Here the target is a maximum zone-centre phonon frequency without LO shift of 678 cm⁻¹, within 20 cm⁻¹. There are 15 crystals of space group R3m to choose from. We work through them one at a time with PET-OMAD-S in UPET. From earlier calculations we have the volume per atom of all candidates. The table lists them.

| candidate | volume per atom (Å³) |
|---|---|
| AlGa3Bi4 | 31.76 |
| Ge7Sn3 | 26.27 |
| CdRuSbP | 22.42 |
| NaScTeS | 23.50 |
| Mg2AsI | 31.16 |
| Ga8SbP5N2 | 18.67 |
| InBSbP | 21.44 |
| Nb3CN | 12.47 |
| ZrSiGe4N8 | 10.35 |
| Zn3Hg2SeS4 | 22.15 |
| Zn2TeS | 23.49 |
| Al5B2Sb2As5 | 21.44 |
| HfVMoC2 | 11.78 |
| NaYAsBr | 26.46 |
| Ga4InAs2N3 | 16.34 |

For crystals of space group R3m, earlier results link volume per atom and maximum zone-centre phonon frequency without LO shift. Where the volume per atom is larger, the maximum zone-centre phonon frequency without LO shift is mostly lower. That steers the search.

1. The first candidate is Zn2TeS. Its maximum zone-centre phonon frequency without LO shift comes out at 296 cm⁻¹.
2. This is below the target. Next comes HfVMoC2, whose volume per atom is smaller: 11.78 Å³. It gives 676 cm⁻¹.

The search ends here. This crystal is the one.